**Matching a wanted ionisation energy within sheets that contain copper**

Which of these 11 sheets that contain copper comes to an ionisation energy of 6.0 eV, within 0.1 eV? Each is calculated in turn with PBE using VASP 6.6.1.

The table lists the mean nearest-neighbour distance of every candidate, taken from earlier calculations.

```
candidate   mean nearest-neighbour distance (Å)
AlCuI4                                     2.78
InCuSe2                                    2.64
CuAuO4F2                                   1.63
Cu2ReBr6                                   2.39
CuTe2Br                                    2.52
CuTe2Cl                                    2.45
CuCl2                                      2.28
MnCu2Br6                                   2.37
Cu2Te4BrCl                                 2.46
InCuTe2                                    2.82
CuAuCl2O4                                  1.73
```

The choice of candidate follows a pattern seen earlier for sheets that contain copper. Where the mean nearest-neighbour distance is larger, the ionisation energy is mostly lower. For Cu2Te4BrCl, calculated first, the result is 5.2 eV. The last value is too low. A smaller mean nearest-neighbour distance points to CuCl2, at 2.28 Å, which gives 6.6 eV. A straight line through the last two results puts the target at a mean nearest-neighbour distance of about 2.36 Å. Of the remaining candidates, MnCu2Br6 comes nearest, with 2.37 Å, and it gives 6.0 eV. This crystal is therefore the one sought, and the search ends after three runs.